Which of 9 crystals of space group Pnma has a density of 6.8 g/cm³, within 0.2 g/cm³? Each candidate is calculated in turn. The calculations use PET-MAD-S 1.6 in UPET. The table below gives the known mean atomic mass of each candidate.

```
candidate  mean atomic mass (u)
Zr2CN                     52.12
Pd3P                      87.56
TaS                      106.50
HfSi                     103.29
TlPbI3                   158.46
HfMoSi                   100.84
PdGe                      89.53
CaMgSi                    30.82
LaTiO3                    46.95
```

Earlier results cover crystals of space group Pnma. In them, a higher density usually accompanies a higher mean atomic mass. That trend guides which candidate comes next.

The first candidate is PdGe. Its density comes out at 9.2 g/cm³. The result is too high. Next comes LaTiO3, with a lower mean atomic mass of 46.95 u. Its value is 6.4 g/cm³. The last two results define a straight line. It reaches the target at a mean atomic mass of roughly 53.03 u. Zr2CN, at 52.12 u, is the nearest remaining crystal. It yields 6.9 g/cm³. That is the crystal looked for. No further candidates are needed.